The candidates are 11 crystals of 5 elements. The goal is an elastic constant C11 of 108.82 GPa, within 10.00 GPa. We calculate the elastic constant C11 of one candidate after another, with MACE-MPA-0 in MACE.

The formation energy of every candidate is known from earlier calculations. Here they are.

```
candidate             formation energy (eV/atom)
MgAlGa3CdS8 (R3m)                        −0.7835
CdCuAgSiS4 (I-4)                         −0.4847
Zn3HgTe2SeS (P3m1)                       −0.4463
Na2Li2Ta3NbO12 (R3)                      −2.7704
Tl2SnBiAsS6 (P3)                         −0.3337
HfTiAlCuO6 (R3)                          −2.7881
YSc3Ga3In2As9 (P31m)                     −0.5305
LiTaNbAgO6 (R3)                          −2.3874
LuYScAlO6 (R3)                           −3.5098
MgZnCd2Sn4O12 (R3)                       −1.7669
YTaSiGeO8 (I-4m2)                        −2.8068
```

Earlier results for crystals of 5 elements help here. In these, the elastic constant C11 is mostly lower when the formation energy is higher. LiTaNbAgO6 is calculated first. Its elastic constant C11 is 180.64 GPa. The result is above the target. We pick a crystal with a higher formation energy. This is MgAlGa3CdS8, at −0.7835 eV/atom. It gives 132.36 GPa. Above the target. The next candidate, CdCuAgSiS4, has a higher formation energy of −0.4847 eV/atom. It gives 83.92 GPa. Linear estimate for the formation energy: about −0.6383 eV/atom. Nearest remaining candidate: YSc3Ga3In2As9, with −0.5305 eV/atom. Result: 104.95 GPa. This is the crystal we were looking for.